## Finding the thickness of a film with (110) faces that gives CdS (zinc blende) a set band gap

At which thickness of a film with (110) faces does the band gap of CdS (zinc blende) come to 1.39 eV? We accept results within 0.02 eV. The calculations use PBEsol in GPAW. Only the following settings are possible for the runs: 6.2, 10.3, 14.4 and 18.5 Å.

At 18.5 Å, the first run gives 1.30 eV. The search started at one end of the range, and the result was too low. That leaves only the settings on one side. I chose 10.3 Å for the next run. The result was 1.53 eV. One of the runs at 10.3 Å and 18.5 Å is too high and one is too low. So we choose 14.4 Å, between them. The result is 1.39 eV. So the target of 1.39 eV is met within the tolerance. It took three runs.

The next table shows every run in the order it was done.

```
thickness (Å)  band gap (eV)
18.5                    1.30
10.3                    1.53
14.4                    1.39
```